Which of 12 crystals of space group Pm-3m reaches a shear modulus of 66.2 GPa, within 2.0 GPa? Each candidate is calculated in turn with r2SCAN in GPAW. The following table gives, for each candidate, the volume per atom obtained in earlier calculations.

```
candidate	volume per atom (Å³)
BaSr3S4	29.213
CdNi3C	11.218
Ca3MgSe4	24.970
Sn4Se3S	26.442
Na3LiBr4	25.151
Pb4Se3S	28.766
Na3LiH4	12.520
Y3TlC	23.596
Sr3AsBr3	34.998
YB6	9.757
ZnNi3C	10.448
As	19.814
```

Since earlier results for crystals of space group Pm-3m mostly pair a larger volume per atom with a lower shear modulus, the search is steered accordingly. The search starts with Na3LiH4, which gives 24.7 GPa. This result is too low, so a crystal with a smaller volume per atom is taken next: ZnNi3C, with a volume per atom of 10.448 Å³. It gives 64.3 GPa. This crystal matches the target, and the search ends here.